Finding the biaxial strain in the (0001) plane that gives Ti4TaC5 (R-3m) a chosen strain normal to the plane

We want to find the biaxial strain in the (0001) plane at which Ti4TaC5 (R-3m) has a strain normal to the plane of 0.82 %, give or take 0.09 %. To get there we run PBEsol calculations in VASP. The settings we can run are -1.5, -0.75, +0.75 and +1.5 %, and those are the only ones available to us.

A first run at +0.75 % gives −0.44 %.

The result is too low. It helps to recall that a crystal that is stretched in a plane usually gets thinner across it. Following that, we try −1.5 %, which gives 0.88 %. Close enough, so no further runs are needed.